## The share of Ga replaced by Al at which Ga3InAs3N (Pmm2) attains a given lattice parameter a

The question is at which share of Ga replaced by Al the lattice parameter a of Ga3InAs3N (Pmm2) reaches 3.917 Å, within 0.001 Å. Calculations with PET-OMAD-S in UPET 0.3.1 answer it. No settings other than 0, 16.7, 50, 83.3 and 100 % were accessible to the calculations.

The search starts at 0 %, which gives 3.895 Å.

The value from the first run, made at an extreme setting, lies below the target. With the search thus confined to one side, 50 % follows and gives 3.905 Å.

The target lies further on, and the run at 83.3 % yields 3.912 Å.

The direction was right but the step too small, so 100 % is tried next, giving 3.917 Å.

The search thus ends after four runs, the target of 3.917 Å being met within the tolerance.